The task is to find, among 11 crystals of space group P-4m2, a crystal whose elastic constant C33 is 58 GPa to within 2 GPa. The elastic constant C33 is computed with PET-MAD-S 1.6 in UPET, one crystal after another.

The volume per atom of every candidate is already known from previous calculations. The values are collected here:

\begin{tabular}{lr}
\hline
candidate & volume per atom (Å³) \\
\hline
Y3SiGeF & 23.74 \\
GaAlP2 & 20.39 \\
BeHgS2 & 19.51 \\
SiGe3 & 22.13 \\
TiTlCuN2 & 16.45 \\
ZnCdSe2 & 25.63 \\
GaAlSb2 & 29.24 \\
GeSn2Pb & 33.63 \\
SiGeSn6 & 31.75 \\
MgCu2Se2 & 19.55 \\
GaAlAs2 & 22.88 \\
\hline
\end{tabular}

For crystals of space group P-4m2, earlier results suggest a simple rule: a larger volume per atom usually means a lower elastic constant C33. We let this rule steer the search. For TiTlCuN2, the first crystal we calculate, the elastic constant C33 is 86 GPa. That is too high, so the next candidate has a larger volume per atom: Y3SiGeF, with 23.74 Å³. It gives 96 GPa. Here the trend breaks down: Y3SiGeF ends up further from the target. We keep in mind that the volume per atom is only a rough guide and continue. Since the result is above the target, I picked GeSn2Pb, with a larger volume per atom of 33.63 Å³, and got 59 GPa. We have found the crystal we were looking for, after three runs.